Among 11 crystals that contain ruthenium, we seek a crystal whose maximum atomic spin moment equals 2.821 μB to within 0.090 μB. Candidates are calculated one after the other with rev-vdW-DF2, using VASP. The following table lists the candidates together with their volume per atom, taken from earlier calculations.

```
candidate   structure  volume per atom (Å³)
CrRuBr3Cl3         R3                 23.78
RuBiCl           P3m1                 23.24
CoRuSb2O6        P4mm                 12.85
CoRu2Sn       Heusler                 14.50
FeRu2Sn       Heusler                 14.79
FeRuCl6            R3                 21.71
TaRuPb2O6        Pmm2                 13.04
Co3Ni2Ru        P-3m1                 11.27
RuAsBr          P-6m2                 20.52
Ni2Ru2SiGe       P4mm                 12.74
CrRuCl6            R3                 21.51
```

In earlier results for crystals that contain ruthenium, the volume per atom and the maximum atomic spin moment mostly rise together, a larger volume per atom corresponding to a larger maximum atomic spin moment. This trend directs the search. The search begins with RuAsBr. Its maximum atomic spin moment is 2.469 μB. Being below the target, the result points to a crystal with a larger volume per atom. For FeRuCl6, with 21.71 Å³, the calculation gives 3.644 μB. A straight line through the two latest results reaches the target at a volume per atom near 20.88 Å³. With 21.51 Å³, CrRuCl6 is the nearest remaining candidate and gives 2.776 μB. The crystal sought has thereby been found, after three runs in total.